Target for Ti3NbSi2Ge2 (Pmmm): mean nearest-neighbour distance of 2.6042 Å, tolerance 0.0010 Å. The setting varied is strain along [001] under uniaxial stress. Calculations use PBE in CP2K. Only -1.5, -0.75, 0, +0.75 and +1.5 % are open for calculation.

At 0 % the result is 2.6112 Å. As stretching a crystal usually moves its atoms apart, a value that is too high calls for a step toward −1.5 %. That run gives 2.6011 Å. Straight-line estimate: −1.04 %. Next run at −0.75 %, the nearest available, returns 2.6061 Å. The search ends without a match. The target of 2.6042 Å falls between the results for −1.5 % and −0.75 %, two neighbouring settings, and both miss the tolerance. −0.75 % comes closest, with 2.6061 Å. Linear interpolation puts the target near −1.04 %.